A Fermi velocity of 2.920 ×10⁵ m/s, within 0.200 ×10⁵ m/s, is the target of this search among 9 crystals of space group R-3m. For each candidate, the Fermi velocity is obtained from a separate PW91 calculation in FLEUR. The crystal structures used here had been relaxed beforehand with PBE. For all candidates, the mean atomic mass is available in advance, as listed below.

| candidate | mean atomic mass (u) |
|---|---|
| Co3Ir | 92.3 |
| AlAuTe2 | 119.8 |
| Cu3Rh | 73.4 |
| Cd2TeSe | 107.8 |
| Co3Pd | 70.8 |
| GaAuTe2 | 130.5 |
| ZnCoO2 | 39.1 |
| In | 114.8 |
| ZrTiN2 | 41.8 |

Candidates are selected using a trend found in earlier results for crystals of space group R-3m: those with a higher mean atomic mass mostly have a higher Fermi velocity. The search starts with AlAuTe2, which gives 7.168 ×10⁵ m/s. The last result exceeds the target. A candidate with a lower mean atomic mass is therefore calculated: Co3Ir (92.3 u), which yields 2.771 ×10⁵ m/s. This crystal is therefore accepted as the one looked for, and the search is concluded.